This entry looks for a maximum instantaneous d-shell moment of 4.01 μB, to within 0.08 μB, among 9 crystals with the Heusler structure, calculating one candidate at a time with PBEsol+DMFT in w2dynamics 1.1.5 on the bands of Quantum ESPRESSO 7.5. Structures were relaxed beforehand with PBEsol. The DMFT results are for the paramagnetic state at 600 K.

Previous calculations give these maximum lasting d-shell moments for the candidates.

| candidate | max. lasting moment of a d shell (μB) |
|---|---|
| MnCo2Sn | 3.5 |
| MnInPd2 | 4.0 |
| AlFe2Sn | 0.4 |
| MnCo2Pb | 3.6 |
| CrCo2Ge | 2.8 |
| Co2ReSi | 0.4 |
| MnCo2Si | 3.3 |
| MnCo2Ge | 3.4 |
| MnFe2Si | 2.7 |

Among crystals with the Heusler structure, a larger maximum lasting d-shell moment has mostly gone with a larger maximum instantaneous d-shell moment in earlier results, so the choice is made with that in mind. A first calculation on MnCo2Pb returns 3.74 μB. With the value too low, MnInPd2 comes next for its larger maximum lasting d-shell moment of 4.0 μB, and it gives 4.05 μB. That matches the target within tolerance, and the search ends with this crystal.